The aim here is to find the thickness of a film with (001) faces that gives W (bcc) a density of states near the Fermi level of 1.777 states/eV per atom, within 0.040 states/eV per atom. All runs use PBE, in SIESTA 5.4.2. The crystal structures had been relaxed with PBEsol before these calculations. Runs are available only at 4.7, 6.3, 7.9 and 9.5 Å.

The first setting is 6.3 Å. It gives 1.182 states/eV per atom.

The value is too low. The direction is not yet known. A second run at 9.5 Å gives 0.931 states/eV per atom.

Moving this way made the value worse. So 4.7 Å, on the other side, is tried next. It gives 1.776 states/eV per atom.

This meets the target of 1.777 states/eV per atom within the tolerance. The search is complete.